The question here is at which biaxial strain in its plane the density of states near the Fermi level of HgSiSeC (single layer) reaches 0.411 states/eV per atom, within 0.004 states/eV per atom. We answer it with PBE calculations in CP2K 2026.2. The available settings are limited to 0, +1.5, +3 and +6 %.

The first calculation is done at +1.5 %. It comes out at 0.387 states/eV per atom. That is too low, and a single run doesn't tell us which way to go, so a second run is made at +3 %. It gives 0.363 states/eV per atom. Drawing a straight line through the last two results, we expect the target near 0.0 %. We take the closest available setting, 0 %, and get 0.410 states/eV per atom. This is close enough to the target, and no further runs are needed.